The question is at which pressure the minimum direct gap of Al2O3 (R-3c) reaches 7.26 eV, within 0.01 eV. I approached it with r2SCAN calculations in VASP 6.6.1. The geometries used here come from an earlier relaxation with PBEsol. Please keep in mind that only 0, 1.5, 3, 4.5 and 6 GPa can be computed. Intermediate settings are not accessible.

At 0 GPa, the calculation gives 7.04 eV. With the first run at the end of the available range giving a value that is too low, all remaining settings lie on one side of it. Of these, 1.5 GPa is tried next and gives 7.12 eV. Drawing a straight line through the two most recent points puts the target near 4.1 GPa, so the next run is at 4.5 GPa, the closest setting available, and it yields 7.26 eV. With the result inside the tolerance, the search stops at this point.